Target: a band gap of 0.463 eV within 0.080 eV, among 11 crystals that contain bismuth. Each candidate is calculated in turn with r2SCAN+D4 in VASP.

From previous calculations, the candidates have the following mean nearest-neighbour distances:

| candidate | structure | mean nearest-neighbour distance (Å) |
|---|---|---|
| Bi2SeO2 | I4/mmm | 2.505 |
| BiSeCl | Pnma | 2.815 |
| CsBi2 | cubic Laves | 3.643 |
| Bi2Se | P-3m1 | 3.003 |
| AlGa3BiAs3 | Amm2 | 2.482 |
| Bi2Te3 | R-3m | 3.103 |
| BiSbTe3 | R-3m | 3.063 |
| Bi2Te | P-3m1 | 3.102 |
| Li5BiO | F-43m | 2.141 |
| Bi2O3 | Fd-3m | 2.127 |
| InTl2Bi3 | P4/mmm | 3.322 |

The search is guided by earlier results for crystals that contain bismuth: where the mean nearest-neighbour distance is larger, the band gap is mostly smaller. Candidate 1 is Bi2Te, with a band gap of 0.000 eV. Since the result falls short, the next pick has a smaller mean nearest-neighbour distance: BiSeCl at 2.815 Å, yielding 1.974 eV. Linear estimate for mean nearest-neighbour distance: about 3.035 Å. Next BiSbTe3, the nearest remaining at 3.063 Å: 0.502 eV. This crystal is the one looked for, and the search ends here.